### Which pressure gives HfTi3Se8 (C2/m) the wanted volume per atom

The goal is the pressure that brings the volume per atom of HfTi3Se8 (C2/m) to 20.91 Å³, with a tolerance of 0.03 Å³. The runs use PBEsol in VASP. The search is limited to the settings 0, 0.5, 1, 1.5 and 2 GPa.

We start at 0 GPa and obtain 21.55 Å³.

The value so far is too high. Since pressure lowers the volume per atom, the search moves to 1 GPa, which gives 21.22 Å³.

A straight line through the last two runs reaches the target at about 1.94 GPa. The nearest available setting is 2 GPa, which gives 20.92 Å³.

That is within the tolerance, which ends the search after three runs.

The table below gives each run in turn, in the order in which it was made.

```
pressure (GPa)  volume per atom (Å³)
0                              21.55
1                              21.22
2                              20.92
```